The question is this. At which thickness of a film with (110) faces does the electron affinity of Si2N2O (Cmc2_1) reach 2.733 eV, within 0.020 eV? Calculations with PBE+D3(BJ) in GPAW will answer it. Before these calculations, all structures were relaxed with LDA. Calculations are available only at the following settings: 4.7, 9.3, 14 and 18.7 Å.

We begin at 14 Å. The result is 2.682 eV. The value is too low, but one run gives no direction. A further run at 9.3 Å is needed. It yields 2.736 eV. The result is close enough to 2.733 eV. The search is complete after two runs.